The aim was to find, among 16 crystals that contain aluminium, a crystal with an effective hole mass of 0.341 mₑ within 0.040 mₑ. Calculations used PBEsol in the unnamed plane-wave code, one candidate after another.

We list below the minimum direct gap of each candidate. The values come from earlier calculations.

```
candidate	structure	minimum direct gap (eV)
AlGa2In3N6	P31m	0.56
Al2GaInSb4	Pmm2	0.50
ScAl2GaO6	P-3m1	3.39
LiAlS2	I-42d	3.37
ScAlInAs3	Imm2	1.13
KNaAl2Te4	I422	1.49
AlGa5As3P3	Cm	1.04
Lu4ScAl2GaO12	R3	3.70
Al4Ga4As5P3	Pm	1.02
Sc3Al2N5	Immm	1.04
Al7As6P	R3	1.88
Y6AlGaN8	C2/m	0.75
Al5Sb3As2	Imm2	0.89
AlGa2As3	I-4m2	0.83
GaAl3N4	Pm	3.48
ScAlO3	R3c	4.86
```

The choice of candidates followed a trend from earlier results for crystals that contain aluminium. In these, the minimum direct gap and the effective hole mass mostly rise together.

The first candidate is KNaAl2Te4. Its effective hole mass is 0.529 mₑ. The result exceeds the target. Al5Sb3As2, with its smaller minimum direct gap of 0.89 eV, gives 0.324 mₑ. This is the crystal that was sought.